The strain along [100] under uniaxial stress at which the mean nearest-neighbour distance of Hf3Ti2NbN6 (Amm2) reaches 2.141 Å within 0.001 Å is sought. It is determined by PBEsol calculations with GPAW. Calculations can be carried out only at 0, +1.5, +3 and +4.5 %.

A first run is made at +3 %, giving 2.138 Å. The value is too low. To find which way to go, a run at +1.5 % is made, giving 2.142 Å. With this, 2.141 Å is matched within the tolerance after two runs, and the search is closed. An exact 2.141 Å would correspond to about +1.87 %, as interpolated between the runs.